**How the strain along [1-100] under uniaxial stress must be set to reach the wanted mean nearest-neighbour distance in WSeS (P-3m1)**

The mean nearest-neighbour distance of WSeS (P-3m1) is to be brought to 2.4340 Å, within 0.0009 Å, by choosing the strain along [1-100] under uniaxial stress. Each run is a PBE+D3(BJ) calculation in GPAW. Calculations can only be run at the following settings: -2.4, -1.2, 0, +1.2 and +2.4 %.

A first calculation at 0 % yields 2.4517 Å. So far the result is too high, and stretching a crystal usually moves its atoms apart. This points to -1.2 %, where we obtain 2.4428 Å.

A straight line through the last two runs reaches the target at about -2.4 %. The nearest available setting is -2.4 %, which gives 2.4342 Å. The result agrees with the target of 2.4340 Å within the tolerance, so no further runs are needed.

The runs described above are collected in the following table, in the order they were performed.

```
strain (%)	mean nearest-neighbour distance (Å)
0	2.4517
-1.2	2.4428
-2.4	2.4342
```